For CrMoSb4 (P2), we search for the biaxial strain in the (010) plane that gives a volume per atom of 23.1 Å³ within 0.1 Å³, using PBE in VASP 6.6.1. The data set contains runs at -3, -2, -1 and 0 % only.

A first run at 0 % returns 23.7 Å³.

The value so far is too high. Since stretching a crystal usually gives it more volume, the search moves to -1 %, which gives 23.4 Å³.

Drawing a straight line through the last two results, we expect the target at about -2.0 %. The run at -2 %, the nearest option, yields 23.1 Å³.

This lies within the tolerance, so the search stops.